This section records a search among 12 films with (11-20) faces for one with an ionisation energy of 4.8 eV, with a tolerance of 0.1 eV. Candidates are calculated one after another with HSE06 using VASP 6.6.1. The geometries were taken from an earlier relaxation with PBE. Earlier calculations provide the band gap of every candidate, as listed in the following table.

```json
[
  {"candidate": "NaAgBrCl(11-20)", "crystal structure": "R3m", "film": "6.2 Å", "band gap (eV)": 3.873},
  {"candidate": "AlBAs2(11-20)", "crystal structure": "–", "film": "9 Å, As at the surface", "band gap (eV)": 1.067},
  {"candidate": "Ga2In2SbAsN2(11-20)", "crystal structure": "–", "film": "7 Å, Sb at the surface", "band gap (eV)": 0.460},
  {"candidate": "SiGe(11-20)", "crystal structure": "wurtzite", "film": "11.9 Å, H-capped", "band gap (eV)": 1.814},
  {"candidate": "GaIn2Sb2As(11-20)", "crystal structure": "P3m1", "film": "4.5 Å", "band gap (eV)": 1.775},
  {"candidate": "Cd3SeS2(11-20)", "crystal structure": "P3m1", "film": "8.5 Å", "band gap (eV)": 2.493},
  {"candidate": "Mg2ZnCdO4(11-20)", "crystal structure": "P3m1", "film": "8.4 Å", "band gap (eV)": 2.977},
  {"candidate": "AlGa2SbP2(11-20)", "crystal structure": "P3m1", "film": "6.1 Å", "band gap (eV)": 0.881},
  {"candidate": "ZnCdTe2(11-20)", "crystal structure": "P3m1", "film": "9.0 Å", "band gap (eV)": 2.520},
  {"candidate": "AlGa2B2P5(11-20)", "crystal structure": "R3m", "film": "7.2 Å", "band gap (eV)": 1.662},
  {"candidate": "ZnCdHgSe3(11-20)", "crystal structure": "P3m1", "film": "6.4 Å", "band gap (eV)": 2.071},
  {"candidate": "SnPbTeS(11-20)", "crystal structure": "R3m", "film": "4.4 Å", "band gap (eV)": 1.835}
]
```

Earlier results for films with (11-20) faces show that those with a larger band gap mostly have a higher ionisation energy. This trend, which holds for films with (11-20) faces, guides the choice of candidates.

1. For AlGa2B2P5(11-20), the first candidate, the ionisation energy comes out at 5.8 eV.
2. Since the result exceeds the target, Ga2In2SbAsN2(11-20) is chosen next for its smaller band gap of 0.460 eV. Its value is 4.8 eV.

The crystal sought has therefore been found, after two runs.